This memo describes a search for the share of Ba replaced by Ca at which Ba3PbO (Pm-3m) has a volume per atom of 27.744 Å³, with a tolerance of 0.600 Å³. The calculations use PBE in VASP 6.6.1. Only the following settings can be evaluated: 0, 33.3, 66.7 and 100 %.

The search begins at 0 %, which gives 34.243 Å³. The first run used the setting at one end of the available range, and its result was too high. Only settings on one side therefore remain, and the next run uses 33.3 %. It gives 30.816 Å³. Using a linear estimate from the last two runs, the target lies at about 63 %. The nearest available setting, 66.7 %, gives 27.329 Å³. This satisfies the tolerance, and the search is concluded.